## Search among crystals of space group I-4 for a given minimum direct gap

Sought: which of 9 crystals of space group I-4 has a minimum direct gap of 0.78 eV, within 0.06 eV. The minimum direct gap is calculated with HSE06 in the unnamed plane-wave code, one candidate at a time.

Values of formation energy from earlier calculations are given for each candidate in the table below.

```json
[
  {"candidate": "LiIn2AgS4", "formation energy (eV/atom)": -0.822},
  {"candidate": "InAu2BS4", "formation energy (eV/atom)": -0.261},
  {"candidate": "ZnCuAgSiTe4", "formation energy (eV/atom)": -0.284},
  {"candidate": "AlGaTe5", "formation energy (eV/atom)": -0.359},
  {"candidate": "LiAgB2Se4", "formation energy (eV/atom)": -0.401},
  {"candidate": "InAg2BS4", "formation energy (eV/atom)": -0.444},
  {"candidate": "SiSnPb2P4", "formation energy (eV/atom)": 0.065},
  {"candidate": "InCu2BS4", "formation energy (eV/atom)": -0.531},
  {"candidate": "ZnCdSi2As4", "formation energy (eV/atom)": -0.238}
]
```

Previous results for crystals of space group I-4 indicate that a higher formation energy mostly comes with a smaller minimum direct gap. Candidates were chosen with this in mind.

The search starts with LiIn2AgS4, for which a minimum direct gap of 2.41 eV is obtained.

To bring the result down, ZnCuAgSiTe4 is calculated next, with a higher formation energy of -0.284 eV/atom. It gives 1.00 eV.

A straight line through the last two results puts the target at a formation energy of about -0.200 eV/atom. Of those left, ZnCdSi2As4 comes nearest (-0.238 eV/atom) and gives 1.66 eV.

For ZnCdSi2As4, the result went the wrong way, contrary to expectation from the formation energy. Other factors evidently play a part. The search is continued. Since the last value exceeds the target, a candidate with a higher formation energy is chosen. SiSnPb2P4 (0.065 eV/atom) gives 0.79 eV.

This crystal matches the target, so the search is stopped. Total: four runs.